The search described below seeks the biaxial strain in the (10-10) plane at which Zr2HfS6 (P-3m1) has a density of 5.909 g/cm³, within 0.010 g/cm³, with every run done with LDA in GPAW. Runs are available at -3.6, -2.4, -1.2 and 0 % and at no other settings, which means the setting in question can only be one of these.

At -3.6 %, the first value obtained is 5.989 g/cm³. It is known that stretching a crystal usually lowers its density. With the current value too high, this pointed the search toward -2.4 %, and the run there gave 5.905 g/cm³. This lies within the tolerance, so the search ends here after two runs.